Tuning the minimum direct gap of Ge2SiN4 (Cc) through the biaxial strain in the (001) plane

To find the biaxial strain in the (001) plane at which Ge2SiN4 (Cc) attains a minimum direct gap of 2.38 eV, within 0.02 eV, we performed a series of PBEsol calculations with VASP 6.6.1. Since runs are possible only at -1.5, -0.75, 0, +0.75 and +1.5 %, the answer is restricted to these values.

Starting at 0 %, we obtain 2.69 eV. With the value above the target and only one run available, we probed the dependence with a calculation at +0.75 %, which gives 2.55 eV. A straight line through the last two results reaches the target at about +1.66 %. The nearest available setting is +1.5 %, which gives 2.39 eV. This is close enough to the target of 2.38 eV to fall within the tolerance, which ended the search.